# Finding a crystal with a given band gap among crystals that contain cadmium

Goal: a band gap of 2.1 eV (tolerance 0.1 eV) among 8 crystals that contain cadmium. Method: HSE06 in VASP, one candidate per run. Structural relaxation was done separately, with PBE, before these runs.

Below, each candidate is shown with its mean atomic mass, known in advance.

| candidate | mean atomic mass (u) |
|---|---|
| ZnCd3TeSe3 (R3m) | 96 |
| Cd6TeSeS4 (C222) | 84 |
| MnCdSe2 (P3m1) | 81 |
| CdHgSbCl (P3m1) | 118 |
| Cd5HgTe3S3 (Pm) | 103 |
| CdZnS2 (P6_3mc) | 60 |
| CdS (wurtzite) | 72 |
| MgCdGe2As4 (I-4) | 73 |

Earlier results for crystals that contain cadmium show that those with a higher mean atomic mass mostly have a smaller band gap. I use this to guide the choice.

My first calculation was for CdHgSbCl. It gave 0.0 eV.

To bring the value up, I picked CdS, with a lower mean atomic mass (72 u), and got 2.1 eV.

That matches the target of 2.1 eV within the tolerance, so this is the crystal I was after.